Calculations with PBEsol in Quantum ESPRESSO 7.5 were used to determine the biaxial strain in the (001) plane at which Sr3Zr3In2N2 (P-4m2) attains a volume per atom of 21.09 Å³, within 0.07 Å³. Only the settings -2.4, -1.2, 0, +1.2 and +2.4 % are accessible in the present set of runs.

The first run, at 0 %, gives 21.79 Å³. At this stage the result was too high. It is known that stretching a crystal usually gives it more volume, so −1.2 % was chosen next, giving 21.43 Å³. Linear estimation from the last two results places the target near −2.3 %, so we ran −2.4 %, which yields 21.09 Å³. Since this result is within the tolerance, no further runs were needed. In total, the search took three runs.

The runs described above are listed below in the order in which they were performed.

```
strain (%)  volume per atom (Å³)
0                          21.79
−1.2                       21.43
−2.4                       21.09
```